### Biaxial strain in the (100) plane required for a target volume per atom in Hf2TiNbC4 (C2/m)

For Hf2TiNbC4 (C2/m), the biaxial strain in the (100) plane is varied until the volume per atom is within 0.03 Å³ of 11.22 Å³. The runs use PBEsol in the unnamed plane-wave code. No runs can be made at settings other than -1.6, -0.8, 0, +0.8 and +1.6 %.

The initial run is at 0 %. It gives 11.33 Å³. So far the result is too high. It is known that stretching a crystal usually gives it more volume. This points to -1.6 % as the next setting, and it gives 11.07 Å³.

A linear estimate based on the last two runs gives roughly -0.68 %. The next run uses -0.8 %, nearest to that, and yields 11.20 Å³. This meets the target within the tolerance. The search ends after three runs.